The question is which of 13 crystals of space group P1 that contain nitrogen has a volume per atom of 10.2 Å³, within 0.1 Å³. I answer it by calculating the candidates one after another with PBEsol in VASP 6.6.1.

The following table lists the known mean atomic mass for each candidate.

| candidate | mean atomic mass (u) |
|---|---|
| YSc2GaN4 | 38.1 |
| Mg4Si3GeN8 | 22.9 |
| ZrTiSi2N4O2 | 28.3 |
| Al3In2BN6 | 33.8 |
| Mg4HfSi2SnN8 | 35.2 |
| YSc2InN4 | 43.7 |
| B3PC6N2 | 13.6 |
| B4AsPN2 | 22.1 |
| MgZn3Si2Ge2N8 | 33.4 |
| CuAsN2 | 41.6 |
| Y2AlGa3N6 | 41.5 |
| Zn4Si3GeN8 | 33.2 |
| YSc2AlN4 | 32.7 |

Among crystals of space group P1 that contain nitrogen, earlier results show that a higher mean atomic mass mostly goes with a larger volume per atom. I let this guide which candidate to try.

The first calculation, for YSc2InN4, gives 12.4 Å³. Above target, so the next candidate is Zn4Si3GeN8, with a lower mean atomic mass of 33.2 u. It gives 10.5 Å³. Drawing a straight line through the two latest results suggests a mean atomic mass of roughly 31.5 u. The closest remaining crystal is YSc2AlN4, at 32.7 u, which yields 11.5 Å³. The rule of thumb failed for YSc2AlN4, whose result moved away from the target. The mean atomic mass alone does not settle it, so the search continues. Since the result is too high, I moved to ZrTiSi2N4O2, whose mean atomic mass is lower at 28.3 u. The result is 14.3 Å³. The result for ZrTiSi2N4O2 moved away from the target, against the rule of thumb, so the mean atomic mass is not all that counts. I continue the search. Since the result is too high, I moved to B3PC6N2, whose mean atomic mass is lower at 13.6 u. The result is 6.6 Å³. A straight line through the last two results puts the target at a mean atomic mass of about 20.5 u. Of the remaining candidates, B4AsPN2 comes nearest (22.1 u), and it gives 10.1 Å³. This crystal is the one that matches the target of 10.2 Å³, so the search is complete.